# Share of Te replaced by Se required for a target lattice parameter a in HgTe (zinc blende)

Calculations with PBE+D4 in CP2K 2026.2 determine the share of Te replaced by Se at which HgTe (zinc blende) has a lattice parameter a of 6.2879 Å, to within 0.0200 Å. The available settings are limited to 0, 25, 50, 75 and 100 %.

Run 1 at 25 % yields 6.4890 Å. The value is too high, and one run does not show the direction. A second run at 0 % gives 6.5845 Å. From a straight line through the two latest results, the target is expected near 78 %. At 75 %, the nearest setting available, the result is 6.2962 Å. The result lies within tolerance. Total: three runs.

The following table lists each of the runs above in the order in which they were carried out.

| share replaced (%) | a (Å) |
|---|---|
| 25 | 6.4890 |
| 0 | 6.5845 |
| 75 | 6.2962 |